Among 12 crystals of three elements we look for a crystal whose formation energy is −0.337 eV/atom to within 0.080 eV/atom. Each candidate is calculated separately with MS-PBEl, using VASP. The mean atomic mass of each candidate is already known and listed below.

```
candidate         structure  mean atomic mass (u)
Nb2GaC                 R-3m                  66.9
TiSnO4                I-4m2                  38.4
CeSnO4               P4/mmm                  53.8
In7Au4Pd              P-43m                 141.5
Ti2TaSi2             P4/mbm                  66.6
LaCuO3     cubic perovskite                  50.1
CdPbS2               P4/mmm                  95.9
LiYO2              P6_3/mmc                  32.0
V6CN2                 P-31m                  38.4
MgHfSe3                 R-3                  87.9
LaAuO3     cubic perovskite                  76.8
Ga4SbP3               P-43m                  61.7
```

Among crystals of three elements, earlier results show a common trend: the higher the mean atomic mass, the higher the formation energy, in most cases. This trend directs the search.

The search begins with In7Au4Pd, and the result is −0.256 eV/atom. The result is above the target. The next candidate should have a lower mean atomic mass, and MgHfSe3 (mean atomic mass 87.9 u) gives −1.252 eV/atom. A candidate with a higher mean atomic mass should bring the value up. The next one is CdPbS2, whose mean atomic mass is 95.9 u, and it gives −0.380 eV/atom. The search ends here after three runs: this crystal meets the target.